At which share of Rh replaced by Ag does the density of states near the Fermi level of ScRh (CsCl type) come to 0.707 states/eV per atom, within 0.020 states/eV per atom? This is determined with WC in FLEUR MaX-R8.1. The geometries were taken from an earlier relaxation with PBEsol. No settings other than 25, 50, 75 and 100 % were considered in the runs.

At 25 %, the first run yields 0.607 states/eV per atom.
Since the value at the extreme setting was already too low, the search is limited to the settings on one side. 50 % is tried next and gives 0.706 states/eV per atom.
The target is thus met within the tolerance after two runs.